The question is at which biaxial strain in the (100) plane the minimum direct gap of CdCu2SiTe4 (I-42m) reaches 0.68 eV, within 0.01 eV. We answer it with r2SCAN calculations in VASP 6.6.1. Keep in mind that calculations are possible at -4.5, -3, -1.5 and 0 % and at no other settings.

We start at -1.5 % and obtain 0.72 eV. The result lies above the target. Since one run gives no direction, we probe at -3 % and get 0.68 eV. Since this value is within the tolerance, we stop here, after two runs.